The goal is a crystal with an effective hole mass of 0.401 mₑ, within 0.100 mₑ, from among 16 crystals that contain germanium. Each candidate is computed separately using mBJ in VASP. Relaxation of the structures was done separately, with PBEsol, before the present calculations. Values of the minimum direct gap from earlier calculations are given below for all candidates.

| candidate | minimum direct gap (eV) |
|---|---|
| Si2Ge3PbN8 (C2) | 2.44 |
| SiGeSn2O8 (Cmm2) | 3.07 |
| TiGeO3 (P4mm) | 3.06 |
| Si2GeSnO8 (Pm) | 4.00 |
| HfGeO4 (Cmmm) | 3.50 |
| ZrPtGe (half-Heusler) | 2.00 |
| MgGeO2 (R-3m) | 2.42 |
| Hf2SiGeO8 (Cmm2) | 4.72 |
| SiGe3O8 (R-3) | 3.23 |
| Zn2SiGeN4 (Pc) | 3.95 |
| HfGe3O8 (C2/m) | 3.81 |
| HfGe5N8 (R-3m) | 2.11 |
| Ge6Te2Se3S (Pm) | 0.42 |
| HfSi2Ge4SnO16 (C2/m) | 3.92 |
| TiZn2GeO6 (R3) | 3.62 |
| Si3GeO8 (C2) | 7.14 |

For crystals that contain germanium, earlier results indicate that the effective hole mass is mostly larger where the minimum direct gap is larger. This serves as a guide.

1. Si2GeSnO8 is calculated first and gives an effective hole mass of 1.721 mₑ.
2. Since the value is too high, the search moves to a smaller minimum direct gap. ZrPtGe, with 2.00 eV, gives 0.405 mₑ.

This crystal fulfils the condition. The search ends after two runs.